This entry tracks a search over shear strain between [110] and [001] for SiC (zinc blende). The target is a maximum zone-centre phonon frequency without LO shift of 788 cm⁻¹ within 1 cm⁻¹, and each run uses PBEsol in VASP 6.6.1. Of all possible settings, only 0, +0.75, +1.5 and +2.25 % can be used in a run.

Starting point +2.25 % yields 799 cm⁻¹. With the starting run at the edge of the range and its value too high, all remaining candidates lie on one side. Result for +0.75 %: 791 cm⁻¹.

A straight line through the last two runs reaches the target near +0.19 %. The nearest available setting is 0 %, which gives 786 cm⁻¹. Search ends without a match. The target of 788 cm⁻¹ lies between the results for 0 % and +0.75 %, which are neighbouring settings, but neither is within tolerance. Closest is 0 % at 786 cm⁻¹. A straight line between the two results reaches the target at about +0.30 %.